Here the task is to find, among 9 crystals that contain germanium, a crystal with a minimum direct gap of 2.585 eV, within 0.100 eV. The minimum direct gap is calculated in GPAW with r2SCAN, candidate by candidate.

From earlier calculations, the mean nearest-neighbour distances of the candidates are as follows.

\begin{tabular}{lrr}
\hline
candidate & structure & mean nearest-neighbour distance (Å) \\
\hline
SiGeO4 & P-42\_1m & 1.793 \\
NaGeI3 & cubic perovskite & 3.164 \\
ZrSiGeO6 & P2 & 1.699 \\
SiGeSn2Se4S4 & C2 & 2.269 \\
GeSnO4 & I-4 & 1.786 \\
Si5GeSn2 & Pm & 2.436 \\
Cs2GeCl6 & Fm-3m & 2.614 \\
MgGeN2 & P3m1 & 1.876 \\
SiGe2SnO8 & C2/m & 1.844 \\
\hline
\end{tabular}

For crystals that contain germanium, previous results indicate that the minimum direct gap is mostly smaller where the mean nearest-neighbour distance is larger. The search uses this to select candidates.

The calculation for the first candidate, ZrSiGeO6, yields 5.302 eV. The result is too high. The next candidate therefore has a larger mean nearest-neighbour distance: Si5GeSn2, at 2.436 Å, which gives 0.244 eV. The last two results, joined by a straight line, point to a mean nearest-neighbour distance of about 2.095 Å. The next candidate is SiGeSn2Se4S4, whose mean nearest-neighbour distance of 2.269 Å comes closest, and it gives 2.279 eV. The value falls short of the target, so the search moves to a smaller mean nearest-neighbour distance, taking SiGe2SnO8 (1.844 Å). Its result is 2.668 eV. The value of 2.668 eV for SiGe2SnO8 meets the target, and the search ends after four runs.